Which biaxial strain in the (001) plane gives MnCoB8 (P2/m) a volume per atom of 7.069 Å³, within 0.030 Å³? To find out, we calculate the volume per atom with PBE in VASP at several settings. We can carry out runs at -1.5, 0, +1.5 and +3 % and at no other settings.

The first run, at 0 %, gives 7.231 Å³. So far the value is too high. Physics gives a clear hint here: stretching a crystal usually gives it more volume. Following that hint, we move to −1.5 % and obtain 7.072 Å³. The search is finished, since this value is close enough to 7.069 Å³. It took two runs.